Target: an effective hole mass of 0.230 mₑ, within 0.010 mₑ, among 12 crystals that contain indium. Candidates are computed in turn with PBE+D3(BJ) in VASP 6.6.1. Each candidate's minimum direct gap, taken from earlier calculations:

| candidate | minimum direct gap (eV) |
|---|---|
| Ga5In3TeSe7 (Cm) | 0.461 |
| InBiSe3 (P2_1/m) | 0.467 |
| Ga5InSe4S2 (Cm) | 0.881 |
| In2SeS (P-3m1) | 0.566 |
| In8Se7S (Cm) | 0.329 |
| Ga6In6TeSe9S2 (P31m) | 0.555 |
| In4SeS3 (P3m1) | 0.668 |
| In2PI (R3m) | 1.179 |
| Ga3InSeS3 (P3m1) | 1.109 |
| GaIn3Te2S2 (P3m1) | 0.410 |
| AlGaIn4Se3S3 (Cm) | 1.419 |
| ScInSe3 (P3m1) | 0.981 |

Earlier results for crystals that contain indium show that a larger minimum direct gap mostly goes with a larger effective hole mass, which guides the choice.

ScInSe3 comes first. Its effective hole mass is 0.403 mₑ. The result is too high. Next comes InBiSe3, whose minimum direct gap is smaller (0.467 eV). It gives 0.342 mₑ. To come down, the next choice is GaIn3Te2S2, whose minimum direct gap of 0.410 eV is smaller. It gives 0.229 mₑ. The result meets the target of 0.230 mₑ, which ends the search with this crystal.